At which biaxial strain in the (0001) plane does the density of TaN (WC type) come to 15.228 g/cm³, within 0.020 g/cm³? This is determined by calculations with PBEsol in the unnamed code. Runs can only be made at the following settings: -0.5, 0, +0.5 and +1 %.

Starting at +0.5 %, the result is 15.107 g/cm³. The result so far is too low, and stretching a crystal usually lowers its density. On that basis the search continues with -0.5 %, which returns 15.355 g/cm³.

The last two runs, joined by a straight line, point to roughly +0.01 %. Run at 0 %: 15.230 g/cm³. The search ends here, since the result is close enough to the target. Total: three runs.

The runs described above are listed below in the order in which they were carried out.

```
strain (%)  density (g/cm³)
0.5                  15.107
-0.5                 15.355
0                    15.230
```